To find the pressure that brings the band gap of ScInO3 (R3c) to 5.58 eV within 0.03 eV, a series of GLLB-SC calculations was run in GPAW 26.7.0. Before these calculations, the structures were relaxed using PBEsol. Calculations are, however, available only at 0, 5, 10, 15 and 20 GPa, so the answer must be drawn from these settings alone.

A first calculation at 15 GPa produces 5.74 eV. This is too high, and a single run does not show in which direction to proceed, so a second run is made at 20 GPa. It gives 5.87 eV. On a linear estimate, the target should be met at approximately 8.8 GPa. The closest setting on offer is 10 GPa, and there the result is 5.59 eV. This agrees with the target of 5.58 eV to within the tolerance, and the search ends after three runs.